# Looking among crystals that contain oxygen for a given density

I look among 15 crystals that contain oxygen for one with a density of 6.99 g/cm³, to within 0.20 g/cm³. Each candidate is calculated in turn with PBEsol in Quantum ESPRESSO 7.5. The mean atomic mass of each candidate, known before the search:

\begin{tabular}{lr}
\hline
candidate & mean atomic mass (u) \\
\hline
NaSr2AuO4 (P4/mmm) & 57.4 \\
NbO2 (fluorite) & 41.6 \\
Na2BeSiO4 (Pc) & 18.4 \\
ZnSiO3 (R3c) & 28.3 \\
La2AlFeO6 (P4/mmm) & 45.7 \\
LaYO3 (C2/m) & 55.2 \\
HfSn2O6 (P-3m1) & 56.9 \\
ScNbO4 (P2/c) & 33.6 \\
IrRuW2O8 (Cmm2) & 65.7 \\
Cd5SnO6 (P31m) & 64.7 \\
CO2 (Fd-3m) & 14.7 \\
Ti3NbO8 (Pmm2) & 30.4 \\
AlInCu2W4O16 (C2) & 52.5 \\
Y2SeO2 (I4/mmm) & 57.8 \\
Y2Ge2O7 (C2/m) & 39.6 \\
\hline
\end{tabular}

In earlier results for crystals that contain oxygen, mean atomic masses and densities mostly rise together, a higher mean atomic mass with a higher density. That guides which candidate I try.

For HfSn2O6, the first candidate, the density is 8.69 g/cm³. The result is too high. Next is La2AlFeO6, with a mean atomic mass of 45.7 u, which is lower. It gives 6.97 g/cm³. This is the crystal I was looking for, and the search ends after two runs.